### Search among crystals of space group P3m1 for a given elastic constant C11

Which of 11 crystals of space group P3m1 has an elastic constant C11 of 356.9 GPa, within 20.0 GPa? The elastic constant C11 is calculated with PET-OMat-S in UPET 0.3.1, one candidate at a time. The volume per atom of each candidate is known from earlier calculations and is listed below.

| candidate | volume per atom (Å³) |
|---|---|
| Mg5In3 | 24.302 |
| Al3CuPt | 15.744 |
| HfNb2CN2 | 11.460 |
| Cd2Hg2SeS3 | 27.503 |
| TiInAs2 | 27.106 |
| SiC2 | 9.003 |
| InAgAu4Sn6 | 24.836 |
| MgZnHgTe3 | 33.627 |
| Zn2AsI | 24.654 |
| Al3As2P | 22.624 |
| Ca2SbI | 39.612 |

Among crystals of space group P3m1, a larger volume per atom has mostly gone with a lower elastic constant C11 in earlier results, and the search uses this as a guide.

The calculation for TiInAs2 comes first and yields 72.5 GPa.

Since the value lies below the target, HfNb2CN2 is chosen next for its smaller volume per atom of 11.460 Å³. It yields 438.5 GPa.

A straight line through the two latest results gives about 14.948 Å³ for the volume per atom. The nearest candidate left, Al3CuPt at 15.744 Å³, gives 201.6 GPa.

The search ends without a match. From the results so far and the rule that guided the search, the wanted crystal should have a volume per atom between 11.460 Å³ and 15.744 Å³, yet no untried candidate falls in that range. The closest result was 438.5 GPa, for HfNb2CN2.